This section seeks the strain along [0001] under uniaxial stress at which BeO (wurtzite) attains a maximum zone-centre phonon frequency without LO shift of 877.68 cm⁻¹, to within 1.00 cm⁻¹, using PBEsol as implemented in VASP. Calculations are available only at -3, -1.5, 0, +1.5 and +3 %, so the answer can be given only in terms of these settings.

Starting at 0 %, the first run returns 871.46 cm⁻¹. The value lies below the target, but one run alone cannot show which way to go, and a second run at -1.5 % therefore follows. It gives 877.15 cm⁻¹. Since this agrees with the target of 877.68 cm⁻¹ within the tolerance, no further runs are needed.